Using PBE in VASP, we work through 10 crystals of two elements, one at a time, in search of a volume per atom of 12.0 Å³ within 0.5 Å³.

For all candidates, the mean atomic mass is known in advance, as the following table shows.

```json
[
  {"candidate": "Al3W", "structure": "Cu3Au type", "mean atomic mass (u)": 66.2},
  {"candidate": "In4O", "structure": "I-43m", "mean atomic mass (u)": 95.1},
  {"candidate": "PdGe3", "structure": "Cu3Au type", "mean atomic mass (u)": 81.1},
  {"candidate": "CaTa", "structure": "CsCl type", "mean atomic mass (u)": 110.5},
  {"candidate": "Al2Ni", "structure": "C2/m", "mean atomic mass (u)": 37.6},
  {"candidate": "AlN", "structure": "Pmmm", "mean atomic mass (u)": 20.5},
  {"candidate": "In6O", "structure": "Cm", "mean atomic mass (u)": 100.7},
  {"candidate": "RuSi3", "structure": "Cmmm", "mean atomic mass (u)": 46.3},
  {"candidate": "TlPb2", "structure": "cubic Laves", "mean atomic mass (u)": 206.3},
  {"candidate": "HfN", "structure": "Cmmm", "mean atomic mass (u)": 96.2}
]
```

Earlier results establish a rule that holds for crystals of two elements: the mean atomic mass and the volume per atom mostly rise together. This rule steers the search. The search starts at TlPb2, whose volume per atom is 34.3 Å³. The result is too high. A lower mean atomic mass points to RuSi3, with 46.3 u, and the calculation gives 14.3 Å³. A linear estimate from the last two results places the target near a mean atomic mass of 27.9 u. The nearest remaining candidate is AlN (20.5 u), which yields 12.1 Å³. With this value within the tolerance, the search has found its crystal after three runs.